## Which of the crystals of space group P-43m has the wanted volume per atom: work so far

This search covers 15 crystals of space group P-43m. The aim is a volume per atom of 28.8 Å³, with a tolerance of 0.5 Å³, and the volume per atom is computed with SCAN in GPAW for one candidate at a time.

To guide the choice, the table gives the mean atomic mass of every candidate, which we already have.

```
candidate   mean atomic mass (u)
Al3GaP4                    34.32
Li4Zn4As3P                 45.42
Si4Ge3C                    42.78
Mg4Se3S                    45.77
Al3InP4                    39.96
Ge5Sn3                     89.91
Ga3InP4                    55.99
Ga3InSb4                  101.38
Ga3InAs4                   77.96
Ca4GeBr4                   61.40
NbAg3S4                    68.09
Cd4SeS3                    78.10
AlB3P4                     22.91
Si7C                       26.08
Si3Sn5                     84.73
```

Earlier results for crystals of space group P-43m show that those with a higher mean atomic mass mostly have a larger volume per atom. We use this to guide the choice of candidates.

For the first candidate, Ga3InP4, the result is 21.7 Å³.

The target lies higher, so we went to a crystal with a higher mean atomic mass: Si3Sn5, at 84.73 u, which gives 28.8 Å³.

This is within the tolerance, so this crystal is the one sought.